This search asks which strain along [0001] under uniaxial stress gives Sn3N4 (P6_3/m) a transverse strain of 0.5 %, within 0.1 %. The calculations are done with PBEsol in VASP 6.6.1. Runs can be done at -2, -1, +1 and +2 %, but not at any setting in between or beyond.

The first run, at +1 %, gives -0.3 %. So far the value is too low. Since a crystal that is stretched in one direction usually shrinks across it, the next setting to try is -2 %, which gives 0.6 %. That is close enough to the target of 0.5 %, so the search ends after two runs.